Using PBE+D4 in CP2K 2026.2, we calculate the volume per atom of 11 crystals that contain phosphorus one at a time until one comes to 24.531 Å³, within 0.400 Å³. As a guide, the following table lists the mean atomic mass of each candidate, which is known beforehand.

| candidate | structure | mean atomic mass (u) |
|---|---|---|
| AlGa4As3P2 | R3m | 59.26 |
| In3AsP2 | I-4m2 | 80.22 |
| Al2AsP | P3m1 | 39.96 |
| CuPH2O2 | C2/m | 21.42 |
| Al2PN | Pmc2_1 | 24.74 |
| Ga4As3P | P3m1 | 66.83 |
| Ga6Sb3AsP2 | Pmm2 | 76.71 |
| GaInP2 | P-4m2 | 61.62 |
| Al2SbP | Pmn2_1 | 51.67 |
| GaP | NiAs type | 50.35 |
| In2PN | Pmc2_1 | 68.66 |

In earlier results for crystals that contain phosphorus, candidates with a higher mean atomic mass have mostly had a larger volume per atom, which points the search in a useful direction.

The first candidate is CuPH2O2, with a volume per atom of 11.549 Å³. To bring the value up, we pick Ga6Sb3AsP2, whose mean atomic mass of 76.71 u is higher. This yields 24.750 Å³. This result is within the tolerance of the target value, so the search stops, having needed two runs.